This record covers a search among 9 crystals of space group I4_1/a for a transverse speed of sound of 3.9 km/s within 0.1 km/s. The transverse speed of sound of each candidate was calculated individually, using PBEsol in VASP 6.6.1. The candidates and their known mean atomic mass were as follows.

```
candidate,mean atomic mass (u)
CaMoS4,44.04
SrWO4,55.91
ZrGeO4,37.98
AgTcO4,44.81
CaWO4,47.99
BaWO4,64.19
SrWS4,66.62
YAsO4,37.97
ZrHfO4,55.62
```

The choice was guided by earlier results for crystals of space group I4_1/a, among which a higher mean atomic mass mostly went with a lower transverse speed of sound.

The initial candidate, ZrHfO4, yielded a transverse speed of sound of 3.0 km/s. Too low. The next candidate, AgTcO4, had a lower mean atomic mass (44.81 u) and gave 1.4 km/s. With AgTcO4, the value moved away from the target even though the mean atomic mass suggested otherwise. The search continued with this in mind. To bring the value up, a lower mean atomic mass was needed. ZrGeO4, at 37.98 u, was calculated and returned 3.9 km/s. The result met the target of 3.9 km/s within the tolerance, so this was the crystal being sought.